Calculations with PBEsol in the unnamed code determine the biaxial strain in the (0001) plane that brings the density of MoSiSn (P3_212) to 8.64 g/cm³ within 0.02 g/cm³. Of all settings, only -3, -2, -1 and 0 % can be used for runs.

At 0 %: 8.29 g/cm³. The result is too low, and stretching a crystal usually lowers its density. The search therefore continues with -2 %, giving 8.51 g/cm³.

A straight line through the last two runs reaches the target at about -3.2 %. The nearest available setting, -3 %, gives 8.63 g/cm³. With 8.63 g/cm³ at -3 %, the target of 8.64 g/cm³ is met after three runs.